Search over biaxial strain in the (0001) plane for a chosen maximum zone-centre phonon frequency without LO shift of GaAlN2 (P3m1)

For GaAlN2 (P3m1), the biaxial strain in the (0001) plane giving a maximum zone-centre phonon frequency without LO shift of 744.6 cm⁻¹, to within 2.0 cm⁻¹, was sought through a series of calculations with PET-MAD-S 1.6 in UPET. The runs were restricted to the following settings: -3, -1.5, 0, +1.5 and +3 %.

Starting at 0 %, the calculation returned 713.5 cm⁻¹.

With the result too low and no direction yet known, the next run was placed at -1.5 %. It gave 726.5 cm⁻¹.

A linear estimate from the last two runs gave about -3.6 %, and the calculation was therefore made at -3 %, the nearest setting, yielding 745.7 cm⁻¹.

The result lay within the tolerance around the target of 744.6 cm⁻¹, so no further run was made.